**Finding the thickness of a film with (100) faces that gives WO3 (P4/ncc) a target band gap**

Calculations with PBEsol in Quantum ESPRESSO 7.5 are used to find out at which thickness of a film with (100) faces the band gap of WO3 (P4/ncc) equals 1.50 eV, to within 0.08 eV. The set of settings for which runs can be carried out is fixed to 5.3, 7.9, 10.5 and 13.2 Å.

The first run, at 7.9 Å, gives 1.90 eV. The value so far is too high, but one run gives no direction. A second run at 10.5 Å gives 1.52 eV. With this result inside the tolerance, the workflow stops, having used two runs in total.